### Setting the volume per atom of Hf5CuSn3 (P6_3/mcm) through the choice of pressure

Task: find the pressure at which Hf5CuSn3 (P6_3/mcm) has a volume per atom of 19.33 Å³ ± 0.05 Å³, using PBEsol in the unnamed code. Runs can be done only at 0, 2, 4 and 8 GPa.

At 0 GPa, the first result is 19.92 Å³. So far the result is too high, and pressure lowers the volume per atom. The search therefore moves to 2 GPa and obtains 19.62 Å³. The linear estimate from the last two runs is about 3.9 GPa, so the next run is at 4 GPa, the closest available setting: 19.35 Å³. That meets the target 19.33 Å³ within the tolerance. Search complete after three runs.